## Search over biaxial strain in the (001) plane for the density of ZnSe (zinc blende)

At which biaxial strain in the (001) plane does the density of ZnSe (zinc blende) reach 5.101 g/cm³, within 0.004 g/cm³? Calculations with PBE in VASP 6.6.1 answer this. The data set covers -1, -0.5, 0, +0.5 and +1 % and no other settings.

Run 1 is at 0 %. The result is 5.078 g/cm³. The value so far is too low. Since stretching a crystal usually lowers its density, the next run uses -0.5 %. It gives 5.101 g/cm³. This matches the target of 5.101 g/cm³ within the tolerance. The search stops after two runs.